The mean nearest-neighbour distance of BaSe (rock salt) depends on the pressure. We look for the setting that gives 3.3195 Å, within 0.0020 Å. Each run uses PBE in GPAW. We can run the calculation only at 0, 0.5, 1 and 1.5 GPa.

The first run, at 0 GPa, gives 3.3356 Å.

Our current result is too high. Because pressure usually brings the atoms closer together, we choose 0.5 GPa next. That run gives 3.3206 Å.

This is close enough. We end the search here.